The aim is to find the biaxial strain in the (10-10) plane at which ScInO3 (P6_3/mmc) has a volume per atom of 13.228 Å³, to within 0.030 Å³. Runs are made with CHGNet 0.3.0 in the chgnet package. Only the following settings can be run: -3, -1.5, 0, +1.5 and +3 %.

Run 1 is at −1.5 %. It gives 13.085 Å³. Current value: too low. Because stretching a crystal usually gives it more volume, the search moves toward +1.5 %. Result: 13.390 Å³. From the last two results, a straight line meets the target at roughly −0.1 %. The run at 0 %, the closest available, gives 13.245 Å³. That is close enough to the target 13.228 Å³, and the search ends after three runs.